Among 12 crystals that contain iron, I searched for one whose volume per atom is 10.9 Å³ to within 0.3 Å³. Each candidate was calculated separately with PBE+U in VASP.

For every candidate, the mean atomic mass was known beforehand. It is listed below.

```
candidate    structure  mean atomic mass (u)
CsInFeF6          Imma                  46.4
Sr2Y2Fe4O11       Cmmm                  39.6
Na4Cr3FeO8          C2                  27.0
Li2Cr3FeO8          Cc                  25.3
VFeBO4            Pnma                  25.9
Mg3FeRhO6         C2/c                  29.8
K2Zn4Fe2O7    P4_2/mnm                  37.6
Ca2TaFeO6       P2_1/m                  41.3
Cs5MnFe2O6       I-42d                  66.2
Fe2NiMoO6           R3                  36.2
Rb2FeCoF6        Fm-3m                  40.0
Gd2Fe17C          C2/m                  63.8
```

To choose among the candidates, I rely on earlier results for crystals that contain iron, which show that those with a higher mean atomic mass mostly have a larger volume per atom. I started with VFeBO4 and obtained 10.4 Å³. The result is below the target. Next came Na4Cr3FeO8, with a higher mean atomic mass of 27.0 u, which gave 10.8 Å³. This crystal is the one I was looking for.